## Determination of the biaxial strain in the (0001) plane that sets the volume per atom of GaIn3Te2S2 (P3m1)

The aim is to find the biaxial strain in the (0001) plane at which GaIn3Te2S2 (P3m1) has a volume per atom of 29.96 Å³, within 0.04 Å³. The volume per atom is calculated with PET-MAD-S 1.6+D3(BJ) in UPET 0.3.1. Only the settings -0.75, 0, +0.75 and +1.5 % are accessible to the calculations.

At 0 %, the first calculation yields 29.39 Å³. So far the result is too low. It is known that stretching a crystal usually gives it more volume. The next setting is therefore +0.75 %, and it yields 29.69 Å³. Fitting a straight line to the last two results puts the target near +1.42 %. The run is made at +1.5 %, the nearest available setting, and gives 29.99 Å³. That lies within the tolerance, so no further run is needed. Total: three runs.